Using LDA in SIESTA, we search for the biaxial strain in the (001) plane that gives TiNbN2 (P4/mmm) an in-plane stress of 6.147 GPa, within a tolerance of 1.000 GPa. Calculations can be done at -1.6, -0.8, +0.8 and +1.6 % and at no other settings.

A first run at -1.6 % comes out at -14.031 GPa.

So far the result is too low. We know that more stretching needs more tensile stress. That points us to -0.8 %, and this run gives -6.759 GPa.

The last two runs, joined by a straight line, point to roughly +0.62 %. We take +0.8 %, the nearest option, which gives 5.945 GPa.

This lands close enough to 6.147 GPa, and we stop.